**A target band gap among crystals of space group Pm**

Using VASP 6.6.1 with mBJ, band gap is calculated candidate by candidate to find which of 10 crystals of space group Pm reaches 2.4 eV within 0.2 eV. All structures had previously been relaxed at the PBEsol level.

The table below lists the known mean atomic mass of every candidate.

| candidate | mean atomic mass (u) |
|---|---|
| Zn2Hg4Te3Se2S | 125 |
| GaAl3N4 | 26 |
| RbNaH2O2 | 24 |
| ScInN2 | 47 |
| HfMoO5 | 51 |
| ZnSnSe2 | 86 |
| Ga2In2SbAs3 | 89 |
| ScAl4Ga2InO12 | 30 |
| MnCdCu4Si2Se8 | 69 |
| Al3BiO6 | 39 |

Earlier results for crystals of space group Pm indicate that those with a higher mean atomic mass mostly have a smaller band gap, which is used to guide the search.

1. The calculation for Ga2In2SbAs3 comes first and returns 0.3 eV.
2. Next is HfMoO5, whose mean atomic mass of 51 u is lower. Its result is 0.9 eV.
3. Since the value is too low, ScAl4Ga2InO12 is tried next, having a lower mean atomic mass of 30 u. It yields 4.9 eV.
4. A higher mean atomic mass is needed, and ScInN2 (47 u) is calculated next, returning 2.5 eV.

This identifies the crystal sought, which concludes the search.